**Finding the biaxial strain in the (001) plane that gave SrLa2P2Cl2 (Cc) a set strain normal to the plane**

Calculations with PBEsol in VASP were used to find the biaxial strain in the (001) plane that brought the strain normal to the plane of SrLa2P2Cl2 (Cc) to 0.352 %, within 0.080 %. Only the settings -1, -0.5, +0.5 and +1 % were available for runs.

Run 1 was made at +1 % and gave -0.772 %. The value so far was too low. Since a crystal that is stretched in a plane usually gets thinner across it, the next run used -0.5 %, on the side this pointed to, and gave 0.389 %. The search ended here, since the result was inside the tolerance. Total: two runs. Interpolated between runs: exactly 0.352 % at about -0.452 %.